### Setting the mean nearest-neighbour distance of Cd3Br4Cl2 (P-1) by biaxial strain in the (100) plane

For Cd3Br4Cl2 (P-1), I searched for the biaxial strain in the (100) plane that gives a mean nearest-neighbour distance of 2.6636 Å, within 0.0010 Å. The runs used LDA in CP2K. Any run would have to use one of -3.6, -2.4, -1.2 and 0 %.

At -2.4 %, the first result is 2.6678 Å.

The current value is too high. The relevant fact here is that stretching a crystal usually moves its atoms apart. Following it, the next setting is -3.6 %. That run gives 2.6605 Å. Between the neighbouring settings -3.6 % and -2.4 %, the result passes through 2.6636 Å. Neither of them lands within the tolerance, though. -3.6 % comes closest, with 2.6605 Å. If the result changed linearly between them, the target would sit at roughly -3.1 %.